We sought the pressure at which the Fermi velocity of Cu (fcc) reaches 11.47 ×10⁵ m/s, within 0.01 ×10⁵ m/s, using SCAN calculations in GPAW 26.7.0. Runs can be carried out only at 0, 1.5, 3 and 6 GPa, with no intermediate settings.

The first run, at 6 GPa, gives 11.52 ×10⁵ m/s.

With the first run placed at one end of the range of settings and its result too high, all remaining candidates lie on a single side. Among them, 3 GPa comes next, and it gives 11.47 ×10⁵ m/s. This value is within the tolerance, so the search ends after two runs.